Among 14 crystals of three elements, I look for one whose electronic permittivity is 2.4 within 0.2. Each candidate gets its own PBE calculation in VASP. For the structures, I used the result of a relaxation with PBEsol done before these runs.

The table gives the band gap of each candidate, taken from earlier calculations.

```
candidate  structure  band gap (eV)
NaLiCl2       P4/mmm            5.7
Si2CN4        P2_1/m            2.1
MgGeO3          C2/m            2.8
Na2PdH4       I4/mmm            2.2
TaCu3Te4       P-43m            1.1
TaCu3S4        P-43m            1.9
K2PdH4        I4/mmm            2.7
Al3InN4         P3m1            1.4
SiSnC2          P3m1            1.7
GeSiC2          P3m1            2.3
YInO3            R3c            2.8
Li2SnN2        P-3m1            2.1
SrCaF4        P4/nmm            7.1
Al2CS           P3m1            1.6
```

In earlier results for crystals of three elements, the electronic permittivity mostly went down when the band gap went up. This guides the search. The search begins with TaCu3S4. Its electronic permittivity is 6.3. That is too high, so I take a crystal with a larger band gap next: NaLiCl2, whose band gap is 5.7 eV. It gives 2.7. The result is above the target. Next is SrCaF4, with a larger band gap of 7.1 eV, which gives 2.3. This is the crystal I was looking for, so the search ends here.